We wanted to find the pressure at which SiGe7 (Cm) had a mean nearest-neighbour distance of 2.418 Å, give or take 0.002 Å. For that we ran PBE in GPAW. Only the settings 0, 1, 2 and 4 GPa are admissible for the calculations.

To begin with we ran at 0 GPa, and the result was 2.463 Å.

At this point the value was too high. We knew that pressure usually brings the atoms closer together, so we moved to 1 GPa, which gave 2.450 Å.

A straight line through the last two runs reached the target at about 3.5 GPa. The nearest setting available was 4 GPa, and it gave 2.419 Å.

The run at 4 GPa gave 2.419 Å, which met the target of 2.418 Å. In all we had made three runs.